# Adjusting the pressure to obtain a chosen density for Zr4As4C (I4/mmm)

The question addressed by these MACE-MPA-0+D3(BJ) calculations in MACE is at which pressure the density of Zr4As4C (I4/mmm) equals 5.103 g/cm³, within a tolerance of 0.020 g/cm³. Runs can be performed at 0, 1.5, 3 and 6 GPa, and at no settings in between.

At 0 GPa, the first calculation gives a value of 4.906 g/cm³. At this point the result is too low. It is known that pressure raises the density. This points the search toward 1.5 GPa, where the value is 5.010 g/cm³. A straight line through the last two runs reaches the target at about 2.8 GPa. The nearest available setting is 3 GPa, which gives 5.099 g/cm³. This meets the target of 5.103 g/cm³ within the tolerance, so the search stops after three runs.